Among 13 crystals that contain selenium, the task is to find one with a volume per atom of 15.91 Å³, within 0.50 Å³. The volume per atom is calculated with optB88-vdW in SIESTA 5.4.2, one candidate at a time. For each candidate, the mean atomic mass is already known and is given in the following table.

```
candidate    structure  mean atomic mass (u)
NaNbSe2       P6_3/mmc                  68.5
ZnPb2Se3        I4/mmm                 119.4
Li2ZnSnSe4         I-4                  64.2
In4Se3S          P-6m2                  91.0
Pb2SeSO6            Pm                  62.1
ZrTiSe6             Pm                  76.6
Nb2W2Te7Se          Pm                 127.1
Li2HgSnSe3S         Cm                  75.3
ZnBeTeSe          P3m1                  70.2
W2Se3S            P3m1                 106.1
Sc4Te5Se          R-3m                  89.7
GeSnSe2         Cmc2_1                  87.3
PbSeO3          P2_1/m                  66.8
```

For crystals that contain selenium, earlier results indicate that the volume per atom is mostly larger where the mean atomic mass is higher. The choice of candidates follows this trend.

1. We start with Li2ZnSnSe4, which gives 25.35 Å³.
2. That is too high. A candidate with a lower mean atomic mass is needed, so Pb2SeSO6 (62.1 u) comes next and gives 15.78 Å³.

That value is close enough to 15.91 Å³, so this crystal is the one sought, found after two runs.